Using rigid-ion Morse in LAMMPS, we search for the strain along [110] under uniaxial stress that gives Ba2ZrTiO6 (P4/mmm) a uniaxial stress of -3.706 GPa, within a tolerance of 0.500 GPa. Only the settings -2, -1, +1 and +2 % can actually be computed here.

Starting at -1 %, we obtain -2.512 GPa. The current value is too high. From physics, more stretching needs more tensile stress, so the search moves on to -2 %. The result is -5.138 GPa. The target of -3.706 GPa lies between the results for -2 % and -1 %, but neither is within the tolerance. The closest is -1 %, with -2.512 GPa. A straight line between the two results would reach the target at about -1.5 %.